Target: a Fermi velocity of 1.217 ×10⁵ m/s, within 0.300 ×10⁵ m/s, among 14 crystals of space group F-43m. Each candidate is calculated in turn with LDA in FLEUR MaX-R8.1. All structures had been relaxed with PBE before these calculations. The candidates, with their known mean atomic mass:

```json
[
  {"candidate": "AlFeNiPt", "mean atomic mass (u)": 84.2},
  {"candidate": "AlNiCuAg", "mean atomic mass (u)": 64.3},
  {"candidate": "AlNiCuPt", "mean atomic mass (u)": 86.1},
  {"candidate": "NbNiWMo", "mean atomic mass (u)": 107.8},
  {"candidate": "CuAuPtSn", "mean atomic mass (u)": 143.6},
  {"candidate": "Mn2CoSi", "mean atomic mass (u)": 49.2},
  {"candidate": "AlNiCuAu", "mean atomic mass (u)": 86.5},
  {"candidate": "VFeNiGe", "mean atomic mass (u)": 59.5},
  {"candidate": "Co2AgSn", "mean atomic mass (u)": 86.1},
  {"candidate": "Ni2AgSn", "mean atomic mass (u)": 86.0},
  {"candidate": "TiNiWMo", "mean atomic mass (u)": 96.6},
  {"candidate": "AgPd2Sn", "mean atomic mass (u)": 109.9},
  {"candidate": "InAuPtSn", "mean atomic mass (u)": 156.4},
  {"candidate": "TaNiWMo", "mean atomic mass (u)": 129.9}
]
```

Earlier results for crystals of space group F-43m show that those with a higher mean atomic mass mostly have a higher Fermi velocity, which guides the choice. The first candidate is AgPd2Sn, with a Fermi velocity of 8.700 ×10⁵ m/s. This is too high, so a crystal with a lower mean atomic mass is next: Mn2CoSi, at 49.2 u. It gives 1.335 ×10⁵ m/s. This crystal satisfies the target within tolerance and is the one sought.